**Screening crystals of space group I4_1/amd for a target shear modulus**

Among 11 crystals of space group I4_1/amd, we look for a shear modulus of 166 GPa, to within 6 GPa, running PET-MAD-S 1.6 in UPET 0.3.1 for one candidate after another. Each candidate's volume per atom, known from earlier calculations, is shown in the table.

```
candidate  volume per atom (Å³)
NaAuS2                    19.67
SrWO4                     16.93
ZrTiC2                    11.76
GaCuTe2                   22.73
La2BiTe                   35.45
WPbO4                     17.31
V2N                       10.53
ScInN2                    11.94
BaLi4P2                   25.21
TiO2                      11.34
SiO2                       8.51
```

Guiding the choice is a trend from earlier results for crystals of space group I4_1/amd: those with a larger volume per atom mostly have a lower shear modulus.

1. For La2BiTe, the first candidate, the shear modulus is 21 GPa.
2. That is too low, so a crystal with a smaller volume per atom is next: WPbO4, whose volume per atom is 17.31 Å³. It gives 17 GPa.
3. Contrary to the rule of thumb, WPbO4 takes the result away from the target, showing that volume per atom is not the whole story. Searching continues. Since the result falls short of the target, SiO2 follows, with a smaller volume per atom of 8.51 Å³, and yields 166 GPa.

The search ends here, after three runs: this crystal meets the target, 166 GPa.